A screen of crystals that contain tellurium by mean nearest-neighbour distance

The search covers 9 crystals that contain tellurium, looking for a mean nearest-neighbour distance of 2.7779 Å with a tolerance of 0.0100 Å. Each candidate is calculated separately with r2SCAN+D3(BJ) in VASP. Known values of mean atomic mass for the candidates are as follows.

```json
[
  {"candidate": "Hf2TiTe2Se4", "structure": "P3m1", "mean atomic mass (u)": 108.4},
  {"candidate": "Nb2TeSe2S", "structure": "P3m1", "mean atomic mass (u)": 83.9},
  {"candidate": "Bi2As4Te8Se", "structure": "Cm", "mean atomic mass (u)": 121.2},
  {"candidate": "AlIn7Te8", "structure": "Cm", "mean atomic mass (u)": 115.7},
  {"candidate": "ReTeSe", "structure": "P6_3mc", "mean atomic mass (u)": 130.9},
  {"candidate": "CdMoTeO6", "structure": "P-42_1m", "mean atomic mass (u)": 48.0},
  {"candidate": "ZrHfSnTe6", "structure": "P3m1", "mean atomic mass (u)": 128.2},
  {"candidate": "Mo8TeSe3", "structure": "P3m1", "mean atomic mass (u)": 94.3},
  {"candidate": "Sn4Te3Se5", "structure": "P3m1", "mean atomic mass (u)": 104.4}
]
```

Within crystals that contain tellurium, those with a higher mean atomic mass have mostly shown a larger mean nearest-neighbour distance in earlier results, and the selection follows this rule.

Calculation starts with ZrHfSnTe6, whose mean nearest-neighbour distance comes out at 2.9080 Å.

The value is too high, which points to a lower mean atomic mass. The next candidate, AlIn7Te8 at 115.7 u, gives 2.7721 Å.

This crystal is the one sought, which ends the search after two runs.